Selection among crystals that contain fluorine by formation energy

A crystal with a formation energy of −2.9610 eV/atom within 0.0500 eV/atom is sought among 13 crystals that contain fluorine. The calculations, performed one candidate at a time, employ r2SCAN in the unnamed code. The following table gives the mean nearest-neighbour distance of the candidates, taken from previous calculations.

<table>
<tr><th>candidate</th><th>mean nearest-neighbour distance (Å)</th></tr>
<tr><td>Li6Si2SnF18 (P3)</td><td>1.818</td></tr>
<tr><td>MgF2 (rutile)</td><td>1.980</td></tr>
<tr><td>Li2GeF6 (P321)</td><td>1.837</td></tr>
<tr><td>Li2SiF6 (P321)</td><td>1.751</td></tr>
<tr><td>CaF2 (fluorite)</td><td>2.355</td></tr>
<tr><td>Li6SiSn2F18 (P3)</td><td>1.885</td></tr>
<tr><td>CaF2 (Pnnm)</td><td>2.247</td></tr>
<tr><td>Li2PbF6 (P321)</td><td>1.997</td></tr>
<tr><td>CaF2 (rutile)</td><td>2.246</td></tr>
<tr><td>CaF2 (P6_3/mmc)</td><td>2.363</td></tr>
<tr><td>AmRbO2F2 (R-3m)</td><td>2.221</td></tr>
<tr><td>Li2SnF6 (P321)</td><td>1.961</td></tr>
<tr><td>CaF2 (Pnma)</td><td>2.310</td></tr>
</table>

For crystals that contain fluorine, prior data suggest that the mean nearest-neighbour distance and the formation energy move in opposite directions: a larger mean nearest-neighbour distance mostly coincides with a lower formation energy. This relation is used to guide the search.

Calculation of the formation energy of CaF2 (Pnma), the first candidate, gives −4.2107 eV/atom.

With the result too low, Li2GeF6 is selected for its smaller mean nearest-neighbour distance (1.837 Å). Its calculated value is −2.9649 eV/atom.

Its result meets the target of −2.9610 eV/atom, so this is the crystal that was looked for.